To identify the biaxial strain in the (001) plane giving a density of 7.75 g/cm³ (tolerance 0.01 g/cm³) for La3Re2O10 (C2/m), we performed SevenNet-l3i5 calculations in SevenNet at several settings. Runs are available at -2.25, -1.5, -0.75 and 0 % and at no other settings.

The first run, at -1.5 %, gives 7.72 g/cm³. Because stretching a crystal usually lowers its density, a result that is too low points towards -2.25 %. The calculation at that setting gives 7.75 g/cm³. With the target of 7.75 g/cm³ now matched within the tolerance, the search ends after two runs.